Search over strain along [001] under uniaxial stress for a chosen transverse strain of As2H2C9S2Cl2 (P-1)

This search looks for the strain along [001] under uniaxial stress at which the transverse strain of As2H2C9S2Cl2 (P-1) hits 1.2 % to within 0.1 %, using r2SCAN+D4 as implemented in the unnamed code. Runs are possible only at -3, -1.5, +1.5 and +3 %.

The first run, at -1.5 %, gives 0.6 %.

Our last value was too low, and since a crystal that is stretched in one direction usually shrinks across it, we know where to look next. The run at -3 % gives 1.3 %. That is within the tolerance, so the search ends here.